# Finding the biaxial strain in the (11-20) plane that gives CdTe (wurtzite) a chosen minimum direct gap

The task is to find the biaxial strain in the (11-20) plane at which CdTe (wurtzite) has a minimum direct gap of 1.34 eV. A result within 0.02 eV counts. We use HSE06 in the unnamed plane-wave code. Runs are possible at 0, +1, +2 and +3 %, and at no other setting.

Our starting point is 0 %. There the value is 1.54 eV. The first run sat at the edge of the available settings. Its result was too high, so every remaining candidate lies on one side. We try +2 % and get 1.33 eV. That is within the tolerance, so the search ends. If we interpolate between runs, the exact value of 1.34 eV falls at about +1.90 %.